Calculations with r2SCAN in VASP, one candidate at a time, are used to find which of 16 crystals that contain manganese has a net spin moment per atom of 0.861 μB, within 0.070 μB.

The table below lists the density of states near the Fermi level for each candidate, taken from earlier calculations.

```
candidate      structure  DOS within 0.2 eV of the Fermi level (states/eV per atom)
MnZn           CsCl type                                                        0.5
MnIn2             P4/mmm                                                        0.5
MnInNi2          Heusler                                                        0.7
MnAl3         Cu3Au type                                                        0.5
MnPt2Sn          Heusler                                                        0.4
MnCoNiPd            Pmm2                                                        0.5
Mn3Si         Cu3Au type                                                        0.8
MnFeBi             P-62m                                                        0.6
MnPtSn          P4_2/mmc                                                        0.4
Mn3Sn         Cu3Au type                                                        1.1
MnPtBi          P4_2/mmc                                                        0.4
MnPtAs      half-Heusler                                                        0.3
MnAlGe            P4/nmm                                                        0.3
Sr2MnMoO6          Fm-3m                                                        0.3
La2MnAlSe6         Fm-3m                                                        0.2
MnPdO2              R-3m                                                        0.5
```

We can be guided by a trend seen before in crystals that contain manganese: those with a higher density of states near the Fermi level mostly have a larger net spin moment per atom.

The first candidate is MnCoNiPd, and its net spin moment per atom comes out as 1.702 μB. We are above the target, so we move to La2MnAlSe6, with a lower density of states near the Fermi level of 0.2 states/eV per atom. Its result is 0.402 μB. Since the value is too low, we look for a higher density of states near the Fermi level. MnPt2Sn, at 0.4 states/eV per atom, gives 1.093 μB. This is too high, so we turn to a crystal with a lower density of states near the Fermi level: MnAlGe, with 0.3 states/eV per atom. It gives 0.791 μB. Since this crystal meets the target, the search is finished after four runs.